The goal is a volume per atom of 14.70 Å³ for TaNbPtRu5 (Pmm2), give or take 0.02 Å³. The question is what biaxial strain in the (001) plane gets there. We use MACE-MPA-0 calculations in MACE 0.3.16 to find out. Runs were possible at a fixed set of settings only. These were -3, -2, -1 and 0 %.

The search begins at 0 %, with a result of 15.15 Å³.

The current value is too high. Here the physics helps, since stretching a crystal usually gives it more volume. The next setting is therefore −2 %. It gives 14.86 Å³.

A straight line through the last two runs hits the target at about −3.1 %. The nearest available setting is −3 %. It gives 14.70 Å³.

The value is within the tolerance. No further runs are needed.